This report tracks a search for the biaxial strain in the (001) plane that brings the density of CeO2 (fluorite) to 7.367 g/cm³ within 0.010 g/cm³, using PBEsol in VASP 6.6.1. Only the settings -1, -0.5, 0, +0.5 and +1 % are available for runs.

At +0.5 %, the first run gives 7.219 g/cm³. It is known that stretching a crystal usually lowers its density. With the value too low, the next setting is 0 %, and it gives 7.269 g/cm³. By a straight line through the last two points, the target lies near -0.98 %. At -1 %, the closest available, the result is 7.370 g/cm³. That lies within tolerance of the target of 7.367 g/cm³. The search ends after three runs.